Finding the biaxial strain in the (001) plane that gives SnF4 (I4/mmm) a chosen mean nearest-neighbour distance

The question here is at which biaxial strain in the (001) plane the mean nearest-neighbour distance of SnF4 (I4/mmm) reaches 1.948 Å, within 0.001 Å. We answer it with PET-OMAD-S+D3(BJ) calculations in UPET. The settings we can run are -1.6, -0.8, 0, +0.8 and +1.6 %, and those are the only ones available to us.

At 0 %, our first calculation comes out at 1.954 Å.

The result is too high. It helps to recall that stretching a crystal usually moves its atoms apart. Following that, we try -0.8 %, which gives 1.948 Å. This result is close enough to the target of 1.948 Å, which ends the search.